## Search for a target band gap among films that contain mercury

Which of 8 films that contain mercury has a band gap of 1.729 eV, to within 0.070 eV? The band gap is obtained candidate by candidate from PBEsol calculations in VASP 6.6.1.

Values of mean nearest-neighbour distance for the candidates, obtained in earlier calculations, are collected in the table below.

```
candidate	crystal structure	film	mean nearest-neighbour distance (Å)
MgHg4Te5(100)	I-4m2	6.9 Å	2.7708
HgPbS2(11-20)	R3m	4.1 Å	2.4291
LiHg(110)	CsCl type	9.2 Å	2.8025
KHgSe(001)	–	7 Å, K at the surface	2.9252
Mg6CdHg(10-11)	–	7 Å, Hg at the surface	2.9327
MgZnHgTe3(11-20)	P3m1	6.7 Å	2.6822
Cd2HgSeS2(11-20)	P3m1	4.2 Å	2.4773
Na4HgP2(11-20)	R-3m	5.0 Å	2.6127
```

Earlier results for films that contain mercury show that those with a larger mean nearest-neighbour distance mostly have a smaller band gap. This trend guides the choice of candidates. The first candidate is HgPbS2(11-20), with a band gap of 1.804 eV. This is too high, so a crystal with a larger mean nearest-neighbour distance is taken next: Cd2HgSeS2(11-20), whose mean nearest-neighbour distance is 2.4773 Å. It gives 1.702 eV. With its result inside the tolerance, this crystal is the one sought, and no further candidates are examined.